The task is to pick out, from 14 crystals that contain scandium, one that has a mean nearest-neighbour distance of 1.9444 Å within 0.0300 Å. We calculate the mean nearest-neighbour distance for a single candidate at a time with PBEsol, run in VASP.

The table below gives the mean atomic mass of each candidate, a value we already know before the search begins.

| candidate | structure | mean atomic mass (u) |
|---|---|---|
| Ca2Sc2As2C | P-6m2 | 47 |
| ScInTl2F6 | Fm-3m | 68 |
| Sc2TiAlO6 | Fm-3m | 26 |
| ScGaBN3 | P-3m1 | 28 |
| ScGa3O6 | R32 | 35 |
| ScAg2BiS4 | P2/m | 75 |
| ScGaO3 | R-3c | 33 |
| ScIn3O6 | Cm | 49 |
| ScAl2In2N5 | R3m | 40 |
| Y3Sc2InN6 | Pm | 46 |
| La4Sc3InO12 | P-1 | 50 |
| La2ScBiO6 | R3 | 63 |
| Sc5Al3N8 | P-6m2 | 26 |
| ScAl2N3 | P3m1 | 23 |

To choose among the candidates, we rely on earlier results for crystals that contain scandium. In those, a higher mean atomic mass has mostly been accompanied by a larger mean nearest-neighbour distance.

For Ca2Sc2As2C, the first candidate, the result is 2.5690 Å.

The result is too high. Following our rule, we turn to ScAl2N3, which has a lower mean atomic mass of 23 u, and obtain 1.9218 Å.

So this is the crystal we were looking for, with a result close enough to 1.9444 Å. The search took two runs.